The aim is to find the biaxial strain in the (001) plane at which VCr3B3C (Amm2) has a mean nearest-neighbour distance of 1.9355 Å, to within 0.0020 Å. Calculations were carried out with PBEsol in GPAW. Runs can be carried out at -1.6, -0.8, 0, +0.8 and +1.6 % and at no other settings.

Starting at +0.8 %, the calculation returns 1.9440 Å. The result up to this point is too high. Given that stretching a crystal usually moves its atoms apart, the setting -0.8 % is taken next, and it gives 1.9247 Å. Fitting a straight line to the two most recent points suggests about +0.10 %. The closest setting that can be used is 0 %, where the result is 1.9348 Å. The result is within the tolerance, so no further runs are needed. The search required three runs in total.